The task is to find the shear strain between [110] and [001] that brings the mean nearest-neighbour distance of Ta (bcc) to 2.870 Å, within 0.002 Å. Each run is a calculation with revPBE in Quantum ESPRESSO 7.5. The allowed settings are 0, +1.12, +2.25 and +3.38 %, and no others.

A first calculation at 0 % yields 2.885 Å. The first setting lies at the end of the range. Its value is too high. So the search continues on the one side that is left, with +1.12 %. This gives 2.870 Å. The result agrees with the target 2.870 Å within the tolerance. We stop after two runs.